For KYS2 (R-3m), which pressure brings the basal-plane phonon-limited electron mobility at 300 K to 64 cm²/(V s), within 1 cm²/(V s)? We calculate it with PBEsol, using Quantum ESPRESSO 7.5. For the mobility, the bands were fitted to HSE06 in VASP, and the electron–phonon couplings come from a GGA in Quantum ESPRESSO. Any run has to use one of 0, 2, 4 and 6 GPa. Settings in between are not available.

The first calculation is at 0 GPa, and it gives 39 cm²/(V s). The first run used a setting at the end of the range. Its result was too low. Only settings on one side remain. The next run uses 2 GPa. It gives 47 cm²/(V s). Fit a straight line to the last two results and the target lands at roughly 6.2 GPa. At 6 GPa, the nearest setting, we get 64 cm²/(V s). That lands within the tolerance around the target 64 cm²/(V s), and we stop.